### Effect of share of Cd replaced by Zn on the lattice parameter a of Cd5HgS6 (Pm)

This section determines the share of Cd replaced by Zn at which Cd5HgS6 (Pm) has a lattice parameter a of 6.78 Å, within 0.02 Å, using PBEsol in VASP. At present, runs can be set up at 0, 20, 60, 80 and 100 % only.

A first run at 0 % results in 7.15 Å.

Because the opening run already used the outermost setting and came out too high, the search could move in one direction only. The next run used 60 %, with the result 6.90 Å.

A straight line through the last two runs reaches the target at about 89 %. The nearest available setting is 80 %, which gives 6.78 Å.

This lies within the tolerance, and the search ends here.

Below, the runs appear in the sequence in which they were carried out.

\begin{tabular}{lr}
\hline
share replaced (\%) & a (Å) \\
\hline
0 & 7.15 \\
60 & 6.90 \\
80 & 6.78 \\
\hline
\end{tabular}